To find the biaxial strain in the (0001) plane at which MoSeS (P-6m2) has a volume per atom of 18.88 Å³ (within 0.04 Å³), I ran PET-MAD-S 1.6+D3(BJ) calculations in UPET 0.3.1. We can run the calculations at -0.8, 0, +0.8 and +1.6 % and at no other setting.

The first run, at +1.6 %, gives 19.60 Å³. So far the value is too high. The next setting follows from the fact that stretching a crystal usually gives it more volume, which points to 0 %. Its result is 19.14 Å³. Drawing a straight line through the last two results gives roughly −0.90 %. The next run is at −0.8 %, the nearest available setting, and gives 18.90 Å³. With this result inside the tolerance, the search is complete after three runs.